Using PBE in VASP 6.6.1, we look for the biaxial strain in the (0001) plane at which the density of CoPdSe2 (R-3m) comes to 7.266 g/cm³, with a tolerance of 0.030 g/cm³. For this question, the available settings are -2.4, -1.2, 0, +1.2 and +2.4 %, and we cannot compute any values in between.

The first run, at 0 %, gives 7.218 g/cm³. So far the result is too low. We know that stretching a crystal usually lowers its density. This points to -2.4 %, which yields 7.476 g/cm³. The runs at -2.4 % and 0 % fall on opposite sides of the target. We try -1.2 % in between and get 7.346 g/cm³. The search ends here without a setting that works. Between -1.2 % and 0 % the result crosses 7.266 g/cm³, but both values fall outside the tolerance. Of the two, 0 % comes closest with 7.218 g/cm³. A straight line between them hits the target at roughly -0.4 %.